## Tuning the strain normal to the plane of Mn2Fe3Ni7 (Fmmm) by biaxial strain in the (001) plane

The aim was to find the biaxial strain in the (001) plane at which the strain normal to the plane of Mn2Fe3Ni7 (Fmmm) came to 0.48 %, within 0.08 %. The runs used MEAM in LAMMPS. Only a fixed set of settings was available for the simulations: -1, -0.5, +0.5 and +1 %.

The search began at +0.5 %, which gave −0.37 %.
With the current value too low, the search drew on a basic fact: a crystal that is stretched in a plane usually gets thinner across it. Following it, the next run was made at −1 % and gave 0.87 %.
Fitting a straight line to the last two runs gave an estimate of about −0.53 %. The closest available setting was −0.5 %, and it yielded 0.43 %.
This result fell within the tolerance, so no further runs were needed. In all, the search took three runs.